## Screening crystals that contain scandium for a given volume per atom

Among 14 crystals that contain scandium, the search looks for a volume per atom of 30.94 Å³, allowing 2.00 Å³. Each candidate is calculated separately with PBE in VASP 6.6.1. The mean atomic mass of every candidate is already known and is listed below.

```
candidate	mean atomic mass (u)
ErSc2Sb3 (R-3m)	103.74
CsSc3Fe (Pm-3m)	64.72
ScB2P3 (P4mm)	26.58
ScAl3N4 (P3m1)	22.74
Sc3BP2 (P-3m1)	34.60
Sc2SiS (P6/mmm)	37.51
ScGa2AsP2 (P6/mmm)	53.55
Sc4SiS2 (P3m1)	38.86
Sc2BP3 (P4/mmm)	32.27
K3ScSi (Pm-3m)	38.07
Sc2AlP3 (P-6m2)	34.97
ScSi5 (P-4m2)	30.90
Cs3Sc2 (P4/mmm)	97.73
Sc2Al3As3 (P4/mmm)	49.45
```

For crystals that contain scandium, earlier results link a higher mean atomic mass to a larger volume per atom in most cases. Candidates are chosen with this in mind.

1. First, Sc2AlP3 is calculated. Result: 17.40 Å³.
2. The value is too low. The candidate ScGa2AsP2 has a higher mean atomic mass, 53.55 u, and its result is 31.30 Å³.

The crystal meets the criterion, so no further candidate is needed. Total: two runs.